# Searching crystals of four elements for a chosen electronic permittivity

Among 10 crystals of four elements, we search for one whose electronic permittivity equals 6.81 to within 0.10. Each candidate is calculated in turn with PBEsol in the unnamed plane-wave code.

Earlier calculations provide the band gap for all of the candidates, summarised in the table that follows.

<table>
<tr><th>candidate</th><th>structure</th><th>band gap (eV)</th></tr>
<tr><td>Mg2HfTiO6</td><td>R3</td><td>3.83</td></tr>
<tr><td>Li2PNO2</td><td>Cmc2_1</td><td>5.73</td></tr>
<tr><td>Sr2HfSnO6</td><td>Fm-3m</td><td>4.01</td></tr>
<tr><td>Mg3TeSeS</td><td>P3m1</td><td>1.32</td></tr>
<tr><td>Al2GaAsP2</td><td>Cm</td><td>1.33</td></tr>
<tr><td>SrBiIO2</td><td>Cmcm</td><td>2.78</td></tr>
<tr><td>Li2Al2TeSe3</td><td>C2</td><td>2.54</td></tr>
<tr><td>Al2GaB5N8</td><td>Pm</td><td>3.92</td></tr>
<tr><td>Zn2GaPN4</td><td>I-4</td><td>2.43</td></tr>
<tr><td>Be2AlCuS4</td><td>I-42m</td><td>2.20</td></tr>
</table>

Earlier results give a useful pointer here: among crystals of four elements, those with a larger band gap tend, in most cases, to have a lower electronic permittivity. We begin with Sr2HfSnO6, for which the calculation gives 4.27. That falls short of the target, which points to a smaller band gap. The next candidate is Be2AlCuS4 (2.20 eV), and it yields 6.15. A straight line through the last two results puts the target at a band gap of about 1.56 eV. Among the remaining candidates, Al2GaAsP2 comes nearest, at 1.33 eV, and it gives 9.55. After three runs, the search closes without finding the crystal it was looking for. Judging from the results and the guiding rule, that crystal should have a band gap somewhere between 1.33 eV and 2.20 eV, yet no remaining candidate lies in this interval. The nearest value obtained was 6.15, for Be2AlCuS4.